# Search for a given Young's modulus among crystals that contain boron

Among 11 crystals that contain boron, one with a Young's modulus of 500.0 GPa, within 20.0 GPa, was sought. Candidates were calculated one after another with PBE, using GPAW. Below, each candidate is listed with its formation energy, taken from earlier calculations.

```
candidate         formation energy (eV/atom)
AlBSbAs (Pmm2)                         0.159
ZrAlB4 (Pmmm)                         −0.456
LuY2B6 (R-3m)                         −0.611
TaNbB2 (P4/mmm)                       −0.643
AlBAs2 (P3m1)                          0.002
FeCoB2 (Amm2)                         −0.353
B2PN (R3m)                            −0.244
BP (zinc blende)                      −0.427
Al2BSb2As (P3m1)                       0.037
TiB2 (P6/mmm)                         −1.056
In2BP3 (I-4m2)                         0.037
```

The search was guided by a trend seen earlier for crystals that contain boron: where the formation energy was higher, the Young's modulus was mostly lower.

1. The first candidate was LuY2B6, whose Young's modulus came out as 364.0 GPa.
2. Since the value fell short of the target, the next candidate was TiB2, with a lower formation energy of −1.056 eV/atom. Its result was 579.1 GPa.
3. Since the value exceeded the target, the next candidate was TaNbB2, with a higher formation energy of −0.643 eV/atom. Its result was 398.2 GPa.

After three runs, the search ended without a match. The results so far and the rule that guided the search placed the formation energy of the wanted crystal between −1.056 eV/atom and −0.643 eV/atom, but none of the untried candidates fell in that range. The closest result was that of TiB2, at 579.1 GPa.